Finding the biaxial strain in the (001) plane that gives Si13Ge3 (Pm) a set density

At which biaxial strain in the (001) plane does the density of Si13Ge3 (Pm) come to 2.968 g/cm³, within 0.007 g/cm³? We find out with Tersoff in LAMMPS 22 Jul 2025. Only a fixed set of settings is available: -1.5, -0.75, 0, +0.75 and +1.5 %.

The search starts at +1.5 %, with a result of 2.888 g/cm³.

Physics points the way here: stretching a crystal usually lowers its density. With the value too low, we pick +0.75 %. The result is 2.920 g/cm³.

We are closer but not there. So we continue to 0 % and get 2.953 g/cm³.

The change helps, but too little. The next run goes further, to -0.75 %, and yields 2.986 g/cm³.

We find no suitable setting. The target of 2.968 g/cm³ falls between the results for the neighbouring settings -0.75 % and 0 %. Both lie outside the tolerance. Of the two, 0 % comes closest with 2.953 g/cm³. Interpolating in a straight line, we estimate the target at about -0.34 %.